The Debye temperature of crystals that contain rubidium and a search for a chosen value

Suppose we want a crystal with a Debye temperature of 100.81 K, give or take 5.00 K, among 16 crystals that contain rubidium. We calculate the Debye temperature of the candidates one by one with r2SCAN, using the unnamed plane-wave code.

To guide the search, we can use the mean atomic mass of each candidate, which is already known and given in the table.

```
candidate                  mean atomic mass (u)
CsRbPb2I6 (Pmn2_1)                        139.4
CsRbBr2 (P4/mmm)                           94.5
RbKSn2O3 (R-3m)                            58.6
Rb2O (antifluorite)                        62.3
CsRbSnCl6 (F-43m)                          61.1
Cs2Rb3KBr6 (Cmmm)                          86.7
Rb2KTa3O9 (P3m1)                           59.8
Rb2CuAuO2 (C2/m)                           77.2
Cs3RbH4 (Pm-3m)                            61.0
RbF (rock salt)                            52.2
RbGeI3 (cubic perovskite)                 107.8
Rb5Ca2As3 (I4/mmm)                         73.2
Rb2WCl6 (Fm-3m)                            63.1
Rb2SnCl6 (Fm-3m)                           55.8
CsRbPb2Cl6 (Pmn2_1)                        84.5
Cs3RbF4 (Pm-3m)                            70.0
```

For crystals that contain rubidium, earlier results show that the mean atomic mass and the Debye temperature mostly move in opposite directions, so that a higher mean atomic mass goes with a lower Debye temperature. We used this trend to pick the next candidate.

The calculation for CsRbPb2Cl6, the first candidate, gives 146.05 K. This is too high, so we next take a crystal with a higher mean atomic mass: RbGeI3, whose mean atomic mass is 107.8 u. It gives 159.41 K. With RbGeI3, the value went the wrong way, contrary to what the rule of thumb suggests. Evidently the mean atomic mass alone does not decide the outcome. We carry on. Since we are above the target, we look for a higher mean atomic mass. For CsRbPb2I6 it is 139.4 u, and the result is 103.33 K. This crystal fulfils the target of 100.81 K. It is the one we were looking for, found after three runs.